So, for MgZnO2 (P3m1), we're looking for the pressure where the mean nearest-neighbour distance comes out at 1.95 Å, within 0.01 Å. Each run is a PBE calculation in VASP. Before guessing, remember that the setting can only be 0, 5, 10 and 15 GPa, because those are the runs we are able to do.

At 15 GPa, the first calculation comes out at 1.93 Å. Here is the reasoning. The value is too low, and pressure usually brings the atoms closer together. Following that, we pick 10 GPa and get 1.95 Å. That is within the tolerance, so we stop.